# Exercise: finding a target minimum direct gap among crystals that contain magnesium

The task is to find, among 14 crystals that contain magnesium, one with a minimum direct gap of 3.3 eV within 0.1 eV. Candidates are calculated one after another using PBE+D3(BJ) in CP2K.

The table below lists the mean nearest-neighbour distance of every candidate, taken from earlier calculations.

| candidate | mean nearest-neighbour distance (Å) |
|---|---|
| BaMg2Sb2 (P-3m1) | 3.016 |
| CaMg2Bi2 (P-3m1) | 3.000 |
| MgAlInO4 (R3m) | 1.948 |
| Mg2SnS3 (Immm) | 2.621 |
| Mg4ZnO5 (I4/m) | 2.111 |
| NaMgAs (P4/nmm) | 2.767 |
| MgGeN2 (Pna2_1) | 1.928 |
| MgSnO2 (Imma) | 2.077 |
| MgSe (rock salt) | 2.739 |
| NaMgHI2 (P2/m) | 2.640 |
| Mg2P2O7 (C2/m) | 1.638 |
| Mg2SnSe3 (Immm) | 2.757 |
| MgZn5O6 (P3m1) | 1.992 |
| MgB2Cl8 (P-3m1) | 1.918 |

Among crystals that contain magnesium, a larger mean nearest-neighbour distance has mostly gone with a smaller minimum direct gap in earlier results. This helps us decide which candidate to try.

The first candidate is MgAlInO4, whose minimum direct gap comes out at 2.8 eV.

Since the value is too low, we try Mg2P2O7, whose mean nearest-neighbour distance is smaller at 1.638 Å. The result is 5.5 eV.

A linear estimate from the last two results suggests a mean nearest-neighbour distance of about 1.891 Å. Among those left, MgB2Cl8 is nearest, with 1.918 Å. Its result is 3.3 eV.

As this falls within the tolerance, the search ends with this crystal, after three runs in total.